We search 15 crystals that contain oxygen for one with a density of 6.562 g/cm³. A deviation of up to 0.200 g/cm³ is accepted. Each candidate is calculated in turn with r2SCAN in the unnamed plane-wave code.

The table below lists the mean atomic mass of each candidate. These values are already known.

| candidate | structure | mean atomic mass (u) |
|---|---|---|
| KCrO2 | C2/m | 30.77 |
| Ti2SnPb3O9 | Cmmm | 65.34 |
| NbAlO4 | P-1 | 30.65 |
| Ca2SiGeO6 | Fm-3m | 27.69 |
| Ba3Ti2SnO9 | P-3m1 | 51.36 |
| HfTiCO | P4/mmm | 63.59 |
| ZrMoH2O6 | R-3 | 28.52 |
| Bi2SeO2 | I4/mmm | 105.79 |
| BiBrO | Pnma | 101.63 |
| SnSiO4 | I4_1md | 35.13 |
| ZrTiGe2O6 | Pmm2 | 38.03 |
| CaMgSi2O6 | C2/c | 21.65 |
| SrTiO3 | P6_3/mmc | 36.70 |
| CaMg5GeSnO2 | Amm2 | 38.49 |
| MgZnO2 | C2/m | 30.42 |

We use a rule from earlier results for crystals that contain oxygen. In these crystals, the density mostly rises with the mean atomic mass. So a higher mean atomic mass points to a higher density.

The first candidate is CaMg5GeSnO2. Its density comes out at 3.844 g/cm³.

The value is too low. We therefore choose a crystal with a higher mean atomic mass. That crystal is Ti2SnPb3O9, with 65.34 u. It gives 8.563 g/cm³.

The last two results define a straight line. That line reaches the target at a mean atomic mass of about 53.95 u. Of the candidates left, Ba3Ti2SnO9 is nearest (51.36 u). It yields 6.470 g/cm³.

The value meets the target of 6.562 g/cm³. The search ends with this crystal.